The task is to find, among 17 films with (11-20) faces, a crystal whose ionisation energy is 7.218 eV within 0.100 eV. We use PBE+D3(BJ) in CP2K and calculate one candidate after the other. For the geometry, we used structures that had already been relaxed with PBE.

We start from the band gap of each candidate, which earlier calculations provide. The values are collected below.

| candidate | crystal structure | film | band gap (eV) |
|---|---|---|---|
| BaMgC2O6(11-20) | R-3m | 10.2 Å | 3.84 |
| ZnCdO2(11-20) | R3m | 6.9 Å | 0.93 |
| LiAlS2(11-20) | R3m | 7.6 Å | 2.57 |
| In2TeC(11-20) | R3m | 8.0 Å | 0.63 |
| GeSn4C3(11-20) | R3m | 3.8 Å | 0.61 |
| MgZnO2(11-20) | P3m1 | 9.9 Å | 2.06 |
| LiAlO2(11-20) | R-3m | 8.5 Å | 3.53 |
| Sr2NF(11-20) | R-3m | 3.8 Å | 0.57 |
| CsBiF6(11-20) | R-3 | 8.2 Å | 2.85 |
| GaIn4Sb5(11-20) | R3m | 4.6 Å | 1.03 |
| In2BAs3(11-20) | P3m1 | 6.1 Å | 0.29 |
| AlIn2As3(11-20) | P3m1 | 6.4 Å | 0.54 |
| Al4GaAs5(11-20) | R3m | 6.1 Å | 0.34 |
| Ga4CdAs4Se(11-20) | R3m | 8.2 Å | 1.15 |
| AlGaO3(11-20) | R-3 | 9.9 Å | 2.14 |
| Ga2AsN(11-20) | P3m1 | 7.3 Å | 0.55 |
| GaAlAs2(11-20) | R3m | 6.1 Å | 0.35 |

For films with (11-20) faces, a larger band gap mostly goes with a higher ionisation energy, according to earlier results. This helps us decide which candidate to try.

We start with AlIn2As3(11-20). Its ionisation energy is 4.987 eV. The result is below the target. We therefore pick a crystal with a larger band gap, AlGaO3(11-20) (2.14 eV), and get 7.167 eV. That meets the target of 7.218 eV within the tolerance, so this is the crystal we wanted.